The runs below search 10 crystals that contain antimony for one with a minimum direct gap of 0.20 eV, within 0.05 eV. Candidates are taken in turn, and each is calculated with LAK in VASP. Structural relaxation was done in a separate, earlier step with PBEsol, and the values here were computed on the resulting structures.

For every candidate, the mean atomic mass is known in advance and is listed in the following table.

<table>
<tr><th>candidate</th><th>mean atomic mass (u)</th></tr>
<tr><td>Al2Ga3Sb5 (R3m)</td><td>87</td></tr>
<tr><td>AlIn2Sb3 (I-4m2)</td><td>104</td></tr>
<tr><td>Al6SbAs2P3 (C2)</td><td>44</td></tr>
<tr><td>Al3Sb2P (Imm2)</td><td>59</td></tr>
<tr><td>Mg3Sb2 (P-3m1)</td><td>63</td></tr>
<tr><td>Al2SbAs (C222)</td><td>63</td></tr>
<tr><td>AuSbO2 (R-3m)</td><td>88</td></tr>
<tr><td>Sr4Sb2O (I4/mmm)</td><td>87</td></tr>
<tr><td>Ga5InSb5P (Pmm2)</td><td>92</td></tr>
<tr><td>In4Sb3P (Cm)</td><td>107</td></tr>
</table>

The choice of candidates followed a trend seen in earlier results for crystals that contain antimony, where a higher mean atomic mass mostly comes with a smaller minimum direct gap.

1. The search begins with AuSbO2, and the calculation gives 1.95 eV.
2. Since the value lies above the target, the search moves to a higher mean atomic mass and takes In4Sb3P (107 u), which yields 0.20 eV.

The calculation for In4Sb3P gives 0.20 eV, which meets the target, so the search ends here after two runs.